**Tuning the uniaxial stress of B2SbAs (R3m) by strain along [0001] under uniaxial stress**

We look for the strain along [0001] under uniaxial stress at which the uniaxial stress of B2SbAs (R3m) reaches -4.27 GPa, within 0.80 GPa, using PBEsol in Quantum ESPRESSO. We can run at -3, -1.5, +1.5 and +3 % only.

At +3 %, the first result is 7.82 GPa.

So far the result is too high. Given that more stretching needs more tensile stress, -1.5 % is the natural next step, and it gives -4.28 GPa. This lies within the tolerance of the target, so the search ends after two runs.